Our task is to find the share of S replaced by Se that brings the mean nearest-neighbour distance of CuCSN (R3m) to 1.5043 Å, within 0.0020 Å. Each trial is a calculation with HSE06, run in the unnamed code. Only a fixed set of settings can be run: 0, 25, 50, 75 and 100 %.

A first calculation at 25 % gives 1.4857 Å. This falls short of the target. A single run cannot tell us which way to move, so we add a run at 50 %. It gives 1.4956 Å.

The last two runs define a straight line. It meets the target at about 72 %, so we take the nearest setting, 75 %. The result is 1.5055 Å. This meets the target of 1.5043 Å within the tolerance. The search took three runs.